# Sn2SeS3 (Cm): setting the volume per atom through the choice of biaxial strain in the (100) plane

To find the biaxial strain in the (100) plane at which Sn2SeS3 (Cm) has a volume per atom of 23.167 Å³ (within 0.040 Å³), I ran a series of PBE+D3(BJ) calculations in the unnamed code. Please keep in mind that only -1.5, -0.75, 0, +0.75 and +1.5 % can be computed. Intermediate settings are not accessible.

At 0 %, the calculation gives 23.362 Å³. At this point the result is too high. It is known that stretching a crystal usually gives it more volume, so the search moves to -0.75 %. This gives 23.176 Å³. With the result inside the tolerance, the search stops at this point.